**Identifying which of the crystals that contain phosphorus meets a set density of states near the Fermi level**

Among 9 crystals that contain phosphorus, a crystal with a density of states near the Fermi level of 0.138 states/eV per atom, within 0.010 states/eV per atom, was sought. Candidates were calculated one after another using GFN1-xTB in tblite. Earlier calculations had already given mean nearest-neighbour distance for every candidate. These values are listed below.

| candidate | mean nearest-neighbour distance (Å) |
|---|---|
| B3SbP4 (P-4m2) | 2.06 |
| ScB4P5 (R3m) | 2.03 |
| BP (WC type) | 2.23 |
| InB3P4 (P-4m2) | 2.09 |
| AlB4PN4 (R3m) | 1.64 |
| AlB3PN3 (P3m1) | 1.70 |
| BP (rock salt) | 2.19 |
| AuB3P3 (Pm) | 1.84 |
| PdB3P3 (Amm2) | 1.85 |

Among crystals that contain phosphorus, a larger mean nearest-neighbour distance had mostly gone with a higher density of states near the Fermi level in earlier results, and the choice was guided by this. For the first candidate, ScB4P5, the calculated density of states near the Fermi level was 0.964 states/eV per atom. To bring the value down toward the target, AlB3PN3 was taken next for its smaller mean nearest-neighbour distance of 1.70 Å. The result was 0.059 states/eV per atom. To bring the value up toward the target, AuB3P3 was taken next for its larger mean nearest-neighbour distance of 1.84 Å. The result was 0.212 states/eV per atom. The search ended without a match. Based on the results so far and the rule that guided the search, the wanted crystal was expected to have a mean nearest-neighbour distance between 1.70 Å and 1.84 Å, but none of the untried candidates fell in that range. The closest result was that of AuB3P3, at 0.212 states/eV per atom.